The strain along [001] under uniaxial stress at which TiAlCo2 (P4/mmm) reaches a target minimum optical phonon frequency

Runs with SevenNet-0 in SevenNet are used to determine the strain along [001] under uniaxial stress at which TiAlCo2 (P4/mmm) has a minimum optical phonon frequency of 120 cm⁻¹, within 1 cm⁻¹. Results can only be obtained for -2.4, -1.6, -0.8 and 0 %.

The search begins at −2.4 %, which gives 126 cm⁻¹.

With the first result too high at an end of the range, only one side of the settings was left to try. Setting −1.6 % came next and yielded 120 cm⁻¹.

As this is within the tolerance around the target, the search ends.